Which of 11 crystals that contain tin has an effective hole mass of 0.69 mₑ, within 0.02 mₑ? The effective hole mass is calculated for one candidate at a time with LDA in GPAW. rev-vdW-DF2 was used for the preceding structure relaxation.

Earlier calculations provide these values of the band gap:

| candidate | structure | band gap (eV) |
|---|---|---|
| Sn2S3 | Pnma | 0.41 |
| SiSnS2F2 | Pmn2_1 | 1.07 |
| SnPbO2 | Cmc2_1 | 1.38 |
| GeSnPb2S4 | Pm | 0.67 |
| MnSnP2S6 | C2 | 0.74 |
| CdSnI3Br | Cm | 1.54 |
| Sn2SbS2I3 | Cmc2_1 | 0.51 |
| Sn8Se3S5 | Cm | 0.70 |
| SnI2 | Pnma | 1.74 |
| SnPbCl4 | P2/m | 2.04 |
| GeSnO2 | Cmc2_1 | 1.43 |

Earlier results for crystals that contain tin show that a larger band gap mostly goes with a larger effective hole mass. This guides the choice of candidates. The first candidate is Sn2SbS2I3. Its effective hole mass comes out at 0.78 mₑ. This is too high. A crystal with a smaller band gap is next: Sn2S3, with 0.41 eV. It gives 0.70 mₑ. This crystal is the one sought. The search ends.